### Search among sheets that contain tantalum for a specified density of states near the Fermi level

Question: which of 11 sheets that contain tantalum has a density of states near the Fermi level of 0.503 states/eV per atom, within 0.020 states/eV per atom? The density of states near the Fermi level is calculated for one candidate at a time with PBEsol in Quantum ESPRESSO.

For each candidate, the mean nearest-neighbour distance is already known from earlier calculations:

```
candidate	mean nearest-neighbour distance (Å)
Ta2GeO2	2.06
TaMoTe2S2	2.54
ZrTaTe2S2	2.59
TaTe2	2.79
TaNbSe2S2	2.50
TiTaTe2S2	2.54
TaMoTe4	2.73
TaWS4	2.41
HfTaTe2S2	2.59
TaNbTe4	2.78
TaPtTe2Se2	2.58
```

Guided by earlier results for sheets that contain tantalum, where a larger mean nearest-neighbour distance mostly came with a higher density of states near the Fermi level, the search picks candidates accordingly.

Starting with ZrTaTe2S2 gives a density of states near the Fermi level of 0.555 states/eV per atom.

With the result too high, the search moves to TaMoTe2S2, whose mean nearest-neighbour distance is 2.54 Å, a smaller value. It yields 0.569 states/eV per atom.

Contrary to the trend, TaMoTe2S2 moves the result away from the target. The search proceeds with mean nearest-neighbour distance as a rough guide only. Next, TaNbSe2S2, picked for its smaller mean nearest-neighbour distance of 2.50 Å because the last value was too high. It returns 0.513 states/eV per atom.

The crystal meets the requirement, so no further candidates are checked. Total: three runs.